The question for AlBN2 (P-4m2) is at which biaxial strain in the (100) plane its in-plane stress reaches 5.873 GPa, within 1.000 GPa. We are answering it with PBEsol+D3 calculations in SIESTA 5.4.2. Runs are only possible at -2, -1, +1 and +2 %.

First up is the run at −2 %, which gives −14.567 GPa. Our current value is too low, and more stretching needs more tensile stress. That tells us which side to search, so the next setting was +1 %, giving 6.551 GPa. That result falls inside the tolerance, which completes the search.